### GaSb (wurtzite): setting the volume per atom by changing the biaxial strain in the (0001) plane

At which biaxial strain in the (0001) plane does the volume per atom of GaSb (wurtzite) reach 28.32 Å³, within 0.05 Å³? Calculations with r2SCAN in GPAW answer this. Only the values -1, -0.5, 0, +0.5 and +1 % can be sampled in the calculations.

The search begins at 0 %, which gives 28.67 Å³. The value so far is too high. We know that stretching a crystal usually gives it more volume. The next run therefore used -0.5 %. It gave 28.43 Å³. The last step went the right way but not far enough. The next run is at -1 %, further on, and gives 28.20 Å³. The results for -1 % and -0.5 % lie on either side of the target of 28.32 Å³. These settings are neighbours. Neither is within the tolerance, so no setting fits. The nearest result is 28.43 Å³, from -0.5 %. Between the two, a straight line reaches the target at about -0.74 %.